The target is an elastic constant C11 of 192.02 GPa, within 4.00 GPa, among 9 crystals with the half-Heusler structure that contain silicon. Each candidate's elastic constant C11 is calculated in turn with PBE in SIESTA. The formation energy for each candidate, from earlier calculations:

```
candidate  formation energy (eV/atom)
VNiSi                           −0.32
NiMoSi                           0.04
PtMoSi                           0.08
MnHgSi                           0.42
NbNiSi                          −0.37
HfPtSi                          −1.00
TaNiSi                          −0.32
CoPtSi                          −0.45
HfNiSi                          −0.78
```

Earlier results for crystals with the half-Heusler structure that contain silicon point to a rule that holds for most of them: a higher formation energy goes with a lower elastic constant C11. The candidates were picked on that basis.

The search begins with VNiSi, whose elastic constant C11 is 244.52 GPa.

The result is above the target, so I took NiMoSi, with a higher formation energy of 0.04 eV/atom. It gives 240.13 GPa.

The value is too high, so a higher formation energy is needed. MnHgSi, at 0.42 eV/atom, gives 72.32 GPa.

A straight line through the last two results puts the target at a formation energy of about 0.15 eV/atom. Of those left, PtMoSi comes nearest (0.08 eV/atom), and it gives 192.92 GPa.

This is the crystal in question. The search is finished after four runs.